At which biaxial strain in the (001) plane does the mean nearest-neighbour distance of Rb2PdF6 (Fm-3m) come to 2.172 Å, within 0.001 Å? This is answered with calculations in Quantum ESPRESSO 7.5, using PBEsol. The only settings that can be computed are -3, -2, -1 and 0 %.

The first setting tried is -3 %. The calculation gives 2.152 Å.

At this point the value is too low. The relevant fact is that stretching a crystal usually moves its atoms apart. This points to -1 % as the next setting. The run gives 2.165 Å.

A linear estimate from the last two runs puts the target near +0.1 %. The closest setting that can be used is 0 %. The run there gives 2.172 Å.

This meets the target. At 0 %, the value is 2.172 Å.